# Search for the pressure at which HfTiO4 (P-4m2) reaches a set minimum direct gap

Using CP2K with PBE, I determine at which pressure the minimum direct gap of HfTiO4 (P-4m2) is 2.50 eV, to within 0.01 eV. My calculations are restricted to the settings 0, 5, 10 and 20 GPa, so I cannot evaluate any value in between.

Run 1 is at 0 GPa. It gives 2.39 eV.

Because the starting setting was already at the edge of the range and its result was too low, the search can only move in one direction. I take 10 GPa and obtain 2.45 eV.

A straight line through the last two runs reaches the target at about 18.3 GPa. The nearest available setting is 20 GPa, which gives 2.50 eV.

The run at 20 GPa, with 2.50 eV, meets the target of 2.50 eV. The search is finished after three runs.

The table below lists all runs described above, in the order in which I made them.

\begin{tabular}{lr}
\hline
pressure (GPa) & minimum direct gap (eV) \\
\hline
0 & 2.39 \\
10 & 2.45 \\
20 & 2.50 \\
\hline
\end{tabular}